The task is to find, among 9 crystals that contain germanium, one whose Fermi velocity is 4.1 ×10⁵ m/s to within 0.2 ×10⁵ m/s. Each candidate is calculated in turn with TPSS in VASP. The structures were not relaxed with the same method: that step was done earlier with r2SCAN.

We already know the mean atomic mass of all candidates:

```
candidate  structure  mean atomic mass (u)
ZrTiSiGe        Pmmm                    60
La2SiGe         Amm2                    95
CuPd2Ge      Heusler                    87
Ta2SiGe         Pmmm                   116
PtGeO2          R-3m                    75
Ti2SiGe         Pmmm                    49
ZrHfSiGe        Pmmm                    93
W2SiGe          Pmmm                   117
Au3Ge          Fm-3m                   166
```

For crystals that contain germanium, earlier results suggest that the Fermi velocity tends to be higher when the mean atomic mass is higher. We let this guide the search.

A calculation for Ta2SiGe comes first and yields 7.6 ×10⁵ m/s. Since the value is too high, we look for a lower mean atomic mass. PtGeO2, at 75 u, gives 4.0 ×10⁵ m/s. That matches the target of 4.1 ×10⁵ m/s, and the search is complete.